Aim of this series: the pressure giving Ca2LiLaTi4O12 (I4/mmm) a volume per atom of 10.924 Å³ within 0.040 Å³, found from runs with PET-OMat-S in UPET 0.3.1. Settings available for the runs: 0, 4, 8 and 16 GPa. Nothing in between could be run.

Run 1 was made at 8 GPa and gave 11.301 Å³.

Since the value was too high and pressure lowers the volume per atom, the setting was moved to 16 GPa. That run gave 10.910 Å³.

The search ended here, since the result was inside the tolerance. Total: two runs.

For exactly 10.924 Å³, interpolation between the runs gave a setting of about 15.71 GPa.